Target: a band gap of 8.6 eV for NaCl (rock salt), within 0.1 eV. Setting varied: share of Na replaced by Li. Method: PBE0@PBE in GPAW 26.7.0. Structural relaxation was done separately, with r2SCAN, ahead of the calculations reported here. For this question, the choice is limited to 0, 25, 50, 75 and 100 %, since those are the only settings at which runs are possible.

Starting at 0 %, we obtain 7.3 eV. Starting from an extreme setting, the first result was too low. Settings on that side are exhausted by definition, so we move inward to 50 %. The result there is 7.7 eV. The last change helped but fell short. Pushing on to 75 % yields 8.0 eV. We moved toward the target but did not reach it, so we continue to 100 %. The result is 8.6 eV. This run, at 100 %, gives 8.6 eV and meets the target. We stop here after four runs.